Among 13 crystals of space group R-3m, the aim is one with an elastic constant C11 of 232.36 GPa, within 10.00 GPa. Candidates are calculated one after another with PET-MAD-S 1.6 in UPET 0.3.1.

For each candidate, the volume per atom is known from previous calculations:

```
candidate  volume per atom (Å³)
AlCu2Ag                   13.55
GaCuO2                    10.91
ZnPb3Te4                  31.90
InCuTe2                   24.78
Ta2Nb3P5                  16.43
Ca6As3P                   31.79
Hf2Nb3N5                  11.20
MoGeO2                    11.71
Ti4NbN5                    9.77
LiAgCl2                   19.30
ZnCu6                     11.77
RbTe2Se6                  34.89
MgCdSe2                   21.73
```

Earlier results for crystals of space group R-3m point to a rule that holds for most of them: a larger volume per atom goes with a lower elastic constant C11. The candidates were picked on that basis.

AlCu2Ag comes first. The calculation gives 220.64 GPa. That is too low, so the next candidate has a smaller volume per atom: ZnCu6, at 11.77 Å³. It gives 212.24 GPa. Against the rule of thumb, ZnCu6 moved the value away from the target. The volume per atom evidently does not decide alone. I continued from there. Since the value is too low, the next choice is GaCuO2, whose volume per atom is smaller at 10.91 Å³. The result is 252.18 GPa. That is too high, so the next candidate has a larger volume per atom: MoGeO2, at 11.71 Å³. It gives 225.80 GPa. This crystal is the one being sought, so the search ends after four runs.